# Dependence of the density of Ni2SiGe (P2_1/m) on the biaxial strain in the (001) plane

At what biaxial strain in the (001) plane does the density of Ni2SiGe (P2_1/m) come to 7.02 g/cm³, within 0.01 g/cm³? To find out, calculations were run with MACE-MPA-0 in MACE 0.3.16. Calculations are available only at the settings -1, 0, +1 and +2 %.

The initial run is made at −1 % and gives 7.08 g/cm³.

At this stage the value was too high. It is known that stretching a crystal usually lowers its density. The search therefore turned to 0 %, and the result was 7.02 g/cm³.

This is close enough to the target of 7.02 g/cm³, and the search stops.